## Density of Zn2TeS (P-4m2) as a function of biaxial strain in the (001) plane

This memo describes a search for the biaxial strain in the (001) plane at which Zn2TeS (P-4m2) has a density of 5.06 g/cm³, with a tolerance of 0.01 g/cm³. The calculations use PBEsol in VASP. Only the following settings can be evaluated: 0, +1.2, +2.4 and +3.6 %.

The first run, at 0 %, gives 5.16 g/cm³. The value so far is too high. Since stretching a crystal usually lowers its density, the next run uses +2.4 %, which gives 5.07 g/cm³. This meets the tolerance, and the search is complete after two runs.